At which pressure does the lattice parameter c of Ti2SiGe (Pmmm) attain 4.04 Å, within a tolerance of 0.01 Å? This question is addressed by PBEsol calculations in VASP. In the present work, only the settings 0, 5, 10 and 20 GPa were accessible to calculation.

The search starts at 0 GPa and returns 4.34 Å.

The current value is too high. As pressure usually shortens the lattice parameters, the appropriate next setting is 10 GPa, for which the calculation returned 4.18 Å.

The straight line through the preceding two runs meets the target at roughly 18.7 GPa. At the nearest available setting, 20 GPa, the result is 4.04 Å.

With this result inside the tolerance, the search is complete after three runs in total.